Which of 9 crystals that contain chlorine has an effective hole mass of 0.434 mₑ, within 0.020 mₑ? The effective hole mass is calculated with LDA (VWN) in FLEUR MaX-R8.1, one candidate at a time. These calculations use structures that had already been relaxed with PBEsol. The band gap of the candidates, from earlier calculations, is as follows.

```json
[
  {"candidate": "In2AuCl3 (P-3m1)", "band gap (eV)": 0.94},
  {"candidate": "Li5BrCl4 (I4/mmm)", "band gap (eV)": 5.56},
  {"candidate": "CdPb2Cl6 (P-31m)", "band gap (eV)": 2.06},
  {"candidate": "SrClF (P4/nmm)", "band gap (eV)": 5.59},
  {"candidate": "Ag2ICl (P3m1)", "band gap (eV)": 0.66},
  {"candidate": "CdSn2Cl6 (P-31m)", "band gap (eV)": 1.40},
  {"candidate": "CsRbAgSbCl6 (F-43m)", "band gap (eV)": 1.05},
  {"candidate": "Cu2ICl (P3m1)", "band gap (eV)": 0.39},
  {"candidate": "CsPbCl3 (cubic perovskite)", "band gap (eV)": 1.78}
]
```

Among crystals that contain chlorine, a larger band gap mostly goes with a larger effective hole mass, according to earlier results. We use this to choose the next candidate.

Our first choice is Li5BrCl4, and its effective hole mass is 0.941 mₑ. To bring the value down, we pick a crystal whose band gap is smaller: CdPb2Cl6, at 2.06 eV. The result is 0.715 mₑ. The result is above the target. We therefore turn to a crystal with a smaller band gap, namely Ag2ICl (0.66 eV), and obtain 0.425 mₑ. This crystal meets the target of 0.434 mₑ within the tolerance, so it is the one we wanted.